This section determines the biaxial strain in the (0001) plane at which the effective hole mass of Mo2TeSe3 (P3m1) reaches 1.38 mₑ, within 0.02 mₑ. The question is answered by calculations with LDA in SIESTA 5.4.2. The calculations rest on crystal structures obtained beforehand by relaxation with rev-vdW-DF2. Only the settings -0.8, 0, +0.8 and +1.6 % are accessible to calculation.

A first calculation is carried out at 0 % and returns 1.22 mₑ.

This value is too low, and a single run does not indicate in which direction to proceed. A second run is therefore made at -0.8 %, giving 1.38 mₑ.

The target is thereby reached within the tolerance, and the search closes after two runs.